Finding the pressure that gives TiAl2CoNi2 (Amm2) the wanted volume per atom

I want to find the pressure at which TiAl2CoNi2 (Amm2) has a volume per atom of 11.891 Å³, to within 0.050 Å³. The runs use MS2 in VASP. For reference, the settings that can be run are 0, 4, 8 and 12 GPa. Values in between cannot be computed directly.

At 0 GPa the result is 12.260 Å³. So far the result is too high. It is known that pressure lowers the volume per atom. That points to 8 GPa as the next setting, and it gives 11.752 Å³. Linearly, the last two runs point to about 5.8 GPa. The run at 4 GPa, as close as the settings allow, gives 11.988 Å³. No setting reaches the target of 11.891 Å³ within the tolerance. The neighbouring settings 4 GPa and 8 GPa give results on either side of it, but neither is close enough. The closest is 4 GPa, with 11.988 Å³. A straight line between the two results reaches the target at about 5.6 GPa.